Using r2SCAN in VASP 6.6.1, we calculate the minimum direct gap of 15 crystals that contain niobium one at a time until one reaches 1.018 eV, within 0.100 eV. For each candidate, the table below lists the mean nearest-neighbour distance obtained in earlier calculations.

| candidate | mean nearest-neighbour distance (Å) |
|---|---|
| NaNbN2 (R-3m) | 2.204 |
| Rb2KNbO8 (I-42m) | 1.857 |
| TaNbAl2O8 (P2) | 1.893 |
| NbGaO4 (P2/c) | 1.920 |
| NbInPt (half-Heusler) | 2.702 |
| TaNbO5 (Pmc2_1) | 1.855 |
| NbInPb2O6 (P4/mmm) | 2.157 |
| LaNbPb2O6 (Pmm2) | 2.083 |
| LiNbS2 (P6_3/mmc) | 2.522 |
| Ba3SrNb2O9 (P6_3/mmc) | 2.158 |
| Nb2Pd3Se8 (Pbam) | 2.479 |
| CsNbO3 (cubic perovskite) | 2.232 |
| YNbO4 (P2/c) | 1.969 |
| LiNbS3 (R3c) | 2.347 |
| NaNbSe2 (P6_3/mmc) | 2.702 |

Earlier results give a useful pointer here: among crystals that contain niobium, those with a larger mean nearest-neighbour distance tend, in most cases, to have a smaller minimum direct gap.

For NaNbN2, the first candidate, the calculated minimum direct gap is 1.592 eV. Since the value is too high, we move to a crystal with a larger mean nearest-neighbour distance, namely LiNbS3 at 2.347 Å. Its result is 1.286 eV. The last two results, joined by a straight line, point to a mean nearest-neighbour distance of about 2.472 Å. We take Nb2Pd3Se8, whose mean nearest-neighbour distance of 2.479 Å is closest, and obtain 0.780 eV. The search can be summarised briefly. Its guiding rule and the values found so far indicate a mean nearest-neighbour distance between 2.347 Å and 2.479 Å for the wanted crystal. No candidate left to try has a value in that window, and so the search concludes without a result. Across the three runs, the value nearest the mark was 0.780 eV, obtained for Nb2Pd3Se8.